# Maximum gap near the Fermi level across bismuth-doped crystals: progress toward a match

Our aim was to identify, among 10 bismuth-doped crystals, a crystal with a maximum gap near the Fermi level of 0.92 eV to within 0.06 eV. Each candidate's maximum gap near the Fermi level was calculated in turn with PBEsol in the unnamed plane-wave code.

Previous calculations provide the distance to the site's neighbours for all candidates, which are summarised in the table that follows.

```
candidate     crystal structure                      defect  mean distance to neighbours (Å)
Zn2CdHgSe2S2                 Pm  Bi-doped, cell of 32 atoms                            2.763
Si4SnC5                     R3m  Bi-doped, cell of 40 atoms                            2.174
TiNi4SiO8                 F-43m  Bi-doped, cell of 28 atoms                            2.300
GeO2                     P3_121  Bi-doped, cell of 27 atoms                            2.105
Mg2SnSe3                   Immm  Bi-doped, cell of 30 atoms                            2.926
TlAgTe                     Pnma  Bi-doped, cell of 24 atoms                            2.879
SnPb3O6                     R-3  Bi-doped, cell of 40 atoms                            2.146
ZrGeO4                   P4/nbm  Bi-doped, cell of 24 atoms                            2.102
Mg2Si2AsP3                   C2  Bi-doped, cell of 64 atoms                            2.704
Ba2SnO4                  I4/mmm  Bi-doped, cell of 35 atoms                            2.194
```

Among bismuth-doped crystals, a larger distance to the site's neighbours has generally gone together with a smaller maximum gap near the Fermi level in earlier results, so the search was steered accordingly.

We began with Bi-doped Ba2SnO4 and obtained a maximum gap near the Fermi level of 1.82 eV. The result was too high. We therefore chose a candidate with a larger distance to the site's neighbours, Bi-doped Mg2Si2AsP3 with 2.704 Å, and obtained 0.97 eV. This is the crystal that was sought, so the search ended here after two runs.